Finding the biaxial strain in the (111) plane that gives Ba2HfTiO6 (Fm-3m) the wanted mean nearest-neighbour distance

I need the biaxial strain in the (111) plane at which Ba2HfTiO6 (Fm-3m) has a mean nearest-neighbour distance of 2.1715 Å, with a tolerance of 0.0020 Å. To find it I ran PBEsol calculations in VASP at several settings. Runs are available only at -3, -2, -1 and 0 %.

A first calculation at -2 % yields 2.1466 Å. Status: the value is too low. From physics, stretching a crystal usually moves its atoms apart. I therefore ran -1 % next, which returned 2.1596 Å. A straight line through the last two runs reaches the target at about -0.1 %. The nearest available setting is 0 %, which gives 2.1728 Å. This value is acceptable, and I stopped the search.